**Selecting from crystals of space group P4mm that contain oxygen by maximum zone-centre phonon frequency without LO shift**

The task: find which of 8 crystals of space group P4mm that contain oxygen reaches a maximum zone-centre phonon frequency without LO shift of 733.67 cm⁻¹, within 20.00 cm⁻¹, calculating one candidate at a time with PBEsol in the unnamed code. Earlier calculations give the bulk modulus of each candidate:

| candidate | bulk modulus (GPa) |
|---|---|
| Th2PIO2 | 49 |
| ZrTiPb2O6 | 113 |
| CaTi2PbO6 | 97 |
| TiSnPb2O6 | 121 |
| LaAg2BiSe2O2 | 79 |
| Th2BiIO2 | 69 |
| Th2SbIO2 | 77 |
| VCdO3 | 76 |

In earlier results for crystals of space group P4mm that contain oxygen, bulk modulus and maximum zone-centre phonon frequency without LO shift mostly rise together, a higher bulk modulus coming with a higher maximum zone-centre phonon frequency without LO shift. The next candidate is chosen accordingly. First comes Th2SbIO2, which gives 397.00 cm⁻¹. Too low. Moving to a higher bulk modulus, the next candidate is TiSnPb2O6 (121 GPa), which yields 749.12 cm⁻¹. This crystal is the one looked for, found after two runs.